In this example we want to find the pressure at which the lattice parameter c of Zn2TeSe (P-4m2) comes to 5.67 Å, within 0.01 Å. We answer this with calculations using PBEsol in VASP. Only 0, 2, 4 and 6 GPa are available as settings for the runs, and any answer must be chosen from among them.

To get started, we calculate at 0 GPa and obtain 5.84 Å.

With a value that is too high, we can use what physics tells us to pick the next setting. In this case pressure usually shortens the lattice parameters, which points toward 4 GPa, and that setting gives 5.72 Å.

Using a straight line through the last two points, we estimate that the target lies at about 5.7 GPa. The run at 6 GPa, the nearest available setting, yields 5.66 Å.

The result lies within the tolerance, which means the search is finished. Reaching 5.67 Å took three runs.